Screening crystals of space group R3m that contain sulfur for a chosen transverse speed of sound

Goal: among 11 crystals of space group R3m that contain sulfur, find one whose transverse speed of sound is 2.6 km/s within 0.1 km/s. Calculations use PET-OMAD-S in UPET, one crystal at a time. The table lists the known mean atomic mass of every candidate.

| candidate | mean atomic mass (u) |
|---|---|
| CuSiAsS | 50 |
| Ga4CdBi4S | 126 |
| NaScTeS | 57 |
| Hg4Te2SeS | 146 |
| Zn4CdSe4S | 72 |
| SnPbTeS | 121 |
| ZnIn4P4S | 68 |
| ScNbCS | 45 |
| Cd4Te2SeS | 102 |
| Zn4Te2SeS | 78 |
| Cs4SnTeS3 | 97 |

We use a trend from earlier results for crystals of space group R3m that contain sulfur: where the mean atomic mass is higher, the transverse speed of sound is mostly lower.

We start with ScNbCS, which gives 4.2 km/s.

Above target. Cs4SnTeS3 has a higher mean atomic mass, 97 u, and gives 1.1 km/s.

From the last two results, a straight line gives about 72 u for the mean atomic mass. We take Zn4CdSe4S (72 u) and get 2.2 km/s.

A straight line through the last two results puts the target at a mean atomic mass of about 63 u. Of the remaining crystals, ZnIn4P4S comes nearest (68 u). It gives 2.6 km/s.

That is the crystal we were after. The search ends.